For Mg2ZnO3 (Immm), we look for the thickness of a film with (001) faces at which the minimum direct gap comes to 1.29 eV, within 0.04 eV. Each run is a calculation with PBEsol in VASP. Before these calculations, the structures had been relaxed with another method, PBE. Calculations are available only at the following settings: 4.5, 9.1, 13.6 and 18.1 Å.

At 4.5 Å, the first calculation gives 0.37 eV. Since the first run already sat at one end of the range of settings and its value was too low, the remaining candidates all lie on one side of it. Of these, 13.6 Å comes next, and it gives 1.39 eV. The target lies between the results at 4.5 Å and 13.6 Å, so the next run is at 9.1 Å, between the two. It gives 1.30 eV. This is within the tolerance of the target, so the search ends here.